The question is at which share of Se replaced by S the volume per atom of SrSe (rock salt) reaches 26.8 Å³, within 0.2 Å³. I approached it with PBEsol calculations in GPAW 26.7.0. Calculations can only be run at the following settings: 0, 50, 75 and 100 %.

At 75 %, the calculation gives 27.5 Å³.

Too high, but with only one run the direction is unknown. A run at 0 % gave 29.8 Å³.

Linearly, the target would be reached at about 98 %. The nearest setting available is 100 %, and it yields 26.7 Å³.

This lies within the tolerance, so the search ends here.